### Matching a target formation energy within crystals of four elements

Goal: one of 17 crystals of four elements with a formation energy of -0.5887 eV/atom, within 0.1000 eV/atom. Candidates are calculated singly with MACE-MPA-0 in MACE. The table gives the mean nearest-neighbour distance of each candidate, taken from earlier calculations.

\begin{tabular}{lr}
\hline
candidate & mean nearest-neighbour distance (Å) \\
\hline
ScAl2GaO6 (P2\_1/c) & 1.854 \\
Ti2SnPb3O9 (Cm) & 2.023 \\
SrCaBr3Cl (R3m) & 3.031 \\
CaHfCu7Hg3 (Pm) & 2.593 \\
PdIrRu2Si2 (P-6m2) & 2.497 \\
Mg2Pb2Te3Se (Pmmm) & 3.062 \\
Lu2YAlO6 (I4/m) & 1.996 \\
Mg2SiGeN4 (P2\_1) & 1.868 \\
Ba2CuSb2O6 (I4/mmm) & 2.198 \\
CuGeAsSe (R3m) & 2.398 \\
CsCa4AsO3 (P-6m2) & 2.424 \\
MgCu2SiO4 (P-3m1) & 1.861 \\
ZrTaNb2W2 (Pmma) & 2.833 \\
ZnCdSi2O6 (Cm) & 1.849 \\
AlIn2Sb2N (P3m1) & 2.395 \\
Bi2SbAs5Te6 (Pm) & 2.836 \\
TiNbCN (I-4m2) & 2.156 \\
\hline
\end{tabular}

Earlier results for crystals of four elements show that those with a larger mean nearest-neighbour distance mostly have a higher formation energy. I use this to choose the next candidate. My first run is for Mg2SiGeN4, and the result is -0.9402 eV/atom. Too low, so I move to a larger mean nearest-neighbour distance and pick Lu2YAlO6 (1.996 Å). The result is -3.2770 eV/atom. The rule of thumb fails for Lu2YAlO6: its result is further from the target. So the mean nearest-neighbour distance does not settle it, and I keep searching. To bring the value up, the next candidate has a larger mean nearest-neighbour distance: Mg2Pb2Te3Se (3.062 Å). It returns -0.6167 eV/atom. This is the crystal I was looking for, so the search ends here.